For La3AgIr8 (R3m), the biaxial strain in the (0001) plane is varied until the density reaches 15.286 g/cm³ within 0.020 g/cm³. Each run is a PET-MAD-S 1.6 calculation in UPET. Results are available for -0.75, 0, +0.75 and +1.5 %, and nowhere in between.

At −0.75 %, the starting run gives 15.409 g/cm³. So far the result is too high, and stretching a crystal usually lowers its density. This points to 0 % as the next setting. It gives 15.281 g/cm³. With the target of 15.286 g/cm³ met within the tolerance, the search ends. The value of 15.286 g/cm³ itself would fall at about −0.029 %, by interpolation between the runs.